Screening crystals that contain silicon by formation energy

Among 12 crystals that contain silicon, we want one whose formation energy is -0.557 eV/atom, within 0.090 eV/atom. The formation energy comes from PBEsol calculations in VASP, one crystal at a time. Earlier calculations give the mean nearest-neighbour distance of each candidate. The table lists them.

```
candidate    structure  mean nearest-neighbour distance (Å)
TiNbSi2Ge2          C2                                2.576
MgAg2SiO4          I-4                                1.860
Ti2NiPtSi2      P2_1/m                                2.401
Co2Ni2SiGe       P-6m2                                2.310
Pt2Ru2Si3Ge         Pm                                2.423
TaNiSi4           R-3m                                2.349
Ti3SiO4           Imm2                                2.073
SiGeSn2Se8        Pmmm                                2.551
Co2Pd2Si3Ge         Pm                                2.311
WSi2GeO8          P3m1                                1.695
Mg4ZrSiO8         C2/m                                1.901
Si5Ge6Pb          P3m1                                2.427
```

Which candidate comes next? For crystals that contain silicon, earlier results help. A larger mean nearest-neighbour distance there mostly means a higher formation energy.

1. The first candidate is Mg4ZrSiO8. The calculation gives -2.891 eV/atom.
2. This is too low. So we pick a crystal with a larger mean nearest-neighbour distance: TiNbSi2Ge2, with 2.576 Å. It gives -0.550 eV/atom.

This value is close enough to -0.557 eV/atom. We have found our crystal.